For Mg2Si (antifluorite), the share of Si replaced by Ge giving a density of 2.587 g/cm³, to within 0.060 g/cm³, was sought through a series of calculations with LDA in SIESTA 5.4.2. Calculations could be carried out only at 0, 25, 50, 75 and 100 %.

A first calculation at 100 % yielded 3.179 g/cm³. The value from the first run was too high, and that run had already used a setting at the limit of the range. This left settings on one side only. The run with 50 % gave 2.612 g/cm³. This met the tolerance, and the search stopped after two runs.